We search 11 crystals of space group Pm-3m for a density of 5.14 g/cm³, within 0.10 g/cm³. Each candidate is calculated in turn with LDA in VASP 6.6.1. The table below gives the known mean atomic mass of each candidate.

| candidate | mean atomic mass (u) |
|---|---|
| ScGa3C | 53.23 |
| YGa3N4 | 44.26 |
| Te | 127.60 |
| CeB6 | 29.28 |
| Y3CuN | 68.85 |
| LaBi3Se4 | 135.22 |
| YIn3N4 | 61.17 |
| LaTi3B | 58.66 |
| Mn3RhN | 56.35 |
| La3LuN4 | 80.97 |
| YAl3N4 | 28.23 |

Earlier work on crystals of space group Pm-3m shows a trend. A higher mean atomic mass mostly comes with a higher density. The next candidate is chosen with this in mind.

1. First comes YAl3N4. Its result is 4.64 g/cm³.
2. This lies below the target. We therefore try YGa3N4, whose mean atomic mass is higher, at 44.26 u. Its result is 6.80 g/cm³.
3. A linear estimate from the last two results points to a mean atomic mass near 31.94 u. The closest remaining candidate is CeB6 (29.28 u). Its result is 5.08 g/cm³.

The crystal matches the target within the tolerance. The search ends.